## Search for a target minimum direct gap in a set of crystals of space group Cmcm

Among 13 crystals of space group Cmcm, a crystal with a minimum direct gap of 0.64 eV, within 0.09 eV, is sought. The candidates are calculated individually with rVV10 in the unnamed code.

The volume per atom of each candidate is known from earlier calculations and is listed below.

```
candidate  volume per atom (Å³)
LiC2N3                   11.194
AuC2N3                   14.181
PbSe                     29.858
PbTe                     35.420
PbS                      26.985
SnS                      25.366
Pb3SeO6                  19.541
CuC2N3                   13.417
ZnS                      19.221
Pb3SO6                   18.318
AgC2N3                   14.142
MgS                      20.410
Pb3TeO6                  20.823
```

The selection is guided by a trend seen in earlier results for crystals of space group Cmcm: those with a larger volume per atom tend to have a smaller minimum direct gap.

For the first candidate, MgS, the minimum direct gap comes out as 2.88 eV.

The last value being too high, PbSe follows, with a larger volume per atom of 29.858 Å³. It returns 0.72 eV.

This is the crystal that was sought, and the search ends here.